Which of 14 crystals of space group I4/mmm has a mean nearest-neighbour distance of 2.21 Å, within 0.03 Å? We calculated the mean nearest-neighbour distance with PBEsol in VASP, one candidate at a time. For all candidates, the mean atomic mass is known in advance, as listed below.

| candidate | mean atomic mass (u) |
|---|---|
| MnNi2 | 57.44 |
| ZrCd2 | 105.35 |
| CsRbIBr | 106.30 |
| KO2 | 23.70 |
| Hf2TiN3 | 74.48 |
| Ba8P4H2O | 82.70 |
| Ni2Cu2Ru | 69.11 |
| Pr2AuO4 | 77.54 |
| Zr2Nb3N5 | 53.12 |
| TiAl8Co4 | 38.42 |
| Mg3Sn2As2O2 | 54.69 |
| InCd2PO2 | 67.10 |
| Ba3Pb2O7 | 78.20 |
| Ba4TiRuSn2O12 | 56.38 |

Among crystals of space group I4/mmm, a higher mean atomic mass has mostly been found together with a larger mean nearest-neighbour distance in earlier results, and the selection of candidates was guided accordingly. The first candidate, Hf2TiN3, gives a mean nearest-neighbour distance of 2.17 Å. Since the result is too low, Pr2AuO4, whose mean atomic mass is higher at 77.54 u, was calculated next, giving 2.22 Å. As this value matches the target within the tolerance, the search ends with this crystal, after two runs in total.